**Screening crystals that contain gold by longitudinal speed of sound**

The task: find, among 14 crystals that contain gold, a crystal whose longitudinal speed of sound equals 3.70 km/s to within 0.08 km/s. MACE-MPA-0 calculations in MACE handle one candidate at a time.

We start from the known mean atomic mass of all candidates:

| candidate | structure | mean atomic mass (u) |
|---|---|---|
| NaLa3Au2O6 | C2/m | 77.5 |
| In4CoAu | R-3m | 119.2 |
| Cs2AuAsI6 | P4/mmm | 129.9 |
| In2NiCu2Au | P3m1 | 102.1 |
| InAu2 | I4/mmm | 169.6 |
| YCu3Au2O6 | C2/m | 64.1 |
| Cs2InAuI6 | P4/mmm | 133.9 |
| Cs2AuSbI6 | P4/mmm | 134.6 |
| GdAuSn | half-Heusler | 157.6 |
| Au2SnBi | P-6m2 | 180.4 |
| Al12Ag3Au | Im-3m | 52.8 |
| AuSbTe2 | R3m | 143.5 |
| CdAu2GeTe4 | Amm2 | 136.2 |
| Cu2AgAuSn2 | P4/mmm | 111.6 |

Among crystals that contain gold, a higher mean atomic mass mostly goes with a lower longitudinal speed of sound, according to earlier results. This guides our choice of candidates.

We start with Cs2AuAsI6, which gives 2.32 km/s. That is too low, so we take a crystal with a lower mean atomic mass: Al12Ag3Au, with 52.8 u. It gives 4.19 km/s. Fitting a straight line to the last two results places the target at a mean atomic mass of about 73.0 u. NaLa3Au2O6, at 77.5 u, is the closest of those left, and its result is 4.19 km/s. The result exceeds the target. Next comes In2NiCu2Au, whose mean atomic mass is higher at 102.1 u, and it yields 3.64 km/s. The result satisfies the target 3.70 km/s, so the search ends here. It takes four runs.